# Screening crystals of space group I-4m2 for formation energy

Calculations with r2SCAN in VASP determine the formation energy of 8 crystals of space group I-4m2, one at a time, until one comes to −0.13 eV/atom, within 0.03 eV/atom.

The candidates and their known mean atomic masses are:

```
candidate   mean atomic mass (u)
NbGaO4                     37.77
RbMg2AsSe                  57.59
Ga3B2N5                    30.08
CdHgTeSe                  129.89
Sc2AgAsSe2                 71.77
Lu2H2C                     72.79
GaPbBiTe4                 142.33
B3PN2                      15.24
```

The choice among crystals of space group I-4m2 is guided by earlier results. Within crystals of space group I-4m2, a higher mean atomic mass mostly comes with a higher formation energy.

NbGaO4 comes first and gives a formation energy of −2.54 eV/atom. Too low, so the search moves to a higher mean atomic mass. GaPbBiTe4, with 142.33 u, gives −0.13 eV/atom. The crystal matches the target of −0.13 eV/atom. The search ends after two runs.